We are looking among 11 crystals of the CsCl type for one with a maximum zone-centre phonon frequency without LO shift of 505 cm⁻¹, give or take 3 cm⁻¹. Candidates are calculated one by one with r2SCAN in VASP. We already have the volume per atom of every candidate from earlier calculations. The table sums it up.

```
candidate  volume per atom (Å³)
LaHg                       29.7
MgAg                       18.0
CaY                        36.3
AgW                        16.3
NbV                        15.9
MnCd                       18.2
NiPd                       13.0
FePd                       14.0
BeNi                        8.7
AgRu                       15.3
PtRu                       14.8
```

For crystals of the CsCl type, earlier results point to a trend: as the volume per atom goes up, the maximum zone-centre phonon frequency without LO shift mostly goes down. So a larger volume per atom suggests a lower maximum zone-centre phonon frequency without LO shift, and we pick accordingly.

First up is LaHg, with a maximum zone-centre phonon frequency without LO shift of 74 cm⁻¹.

The result is below target, so a smaller volume per atom is called for. BeNi has 8.7 Å³ and comes out at 506 cm⁻¹.

This is the crystal we were looking for, so the search stops after two runs.